This section finds the biaxial strain in the (0001) plane giving Al2O3 (R-3c) a density of 4.006 g/cm³, within 0.007 g/cm³, using PBEsol calculations in VASP 6.6.1. The permitted settings are -0.8, 0, +0.8 and +1.6 %. No other values can be requested.

The first run, at 0 %, gives 3.954 g/cm³.
Value so far: too low. Physically, stretching a crystal usually lowers its density. The search therefore moves to -0.8 %, with the result 4.002 g/cm³.
This is within the tolerance, and the search ends.